The aim of this part of the work was to locate the thickness of a film with (010) faces for which the surface energy of InSe (Pnnm) equals 0.533 J/m² within a tolerance of 0.006 J/m². The calculations were carried out with PBE in VASP 6.6.1. Since runs are possible only at 5.6, 11.1, 16.7 and 22.2 Å, the answer is restricted to these values.

Starting at 16.7 Å, we obtain 0.579 J/m². Being too high, this result called for a second run to establish the direction of change. At 22.2 Å, we obtain 0.580 J/m². The value moved away from the target with the last step, so a run on the opposite side, at 5.6 Å, was carried out and gives 0.467 J/m². As the target is bracketed by 5.6 Å and 16.7 Å, we next calculated at 11.1 Å, which lies between them, and found 0.534 J/m². This value lies within the tolerance, so the search was complete after four runs.